This search looks for the biaxial strain in the (001) plane that gives Fe7Co (Im-3m) a strain normal to the plane of 2.71 %, within 0.30 %. Each run is a calculation with r2SCAN in VASP. Runs were possible at a fixed set of values, namely -2, -1, +1 and +2 %.

The search begins at +2 %, which gives -2.58 %.

So far the value is too low. Physics tells us that a crystal that is stretched in a plane usually gets thinner across it. That points the search toward -1 %. The run there gives 1.39 %.

A linear estimate from the last two runs puts the target near -2.0 %. We run at -2 %, the nearest setting. The result is 2.75 %.

That counts as a match for 2.71 %. The search stops after three runs.

Here are all the runs, in the order they were carried out.

| strain (%) | normal strain (%) |
|---|---|
| 2 | -2.58 |
| -1 | 1.39 |
| -2 | 2.75 |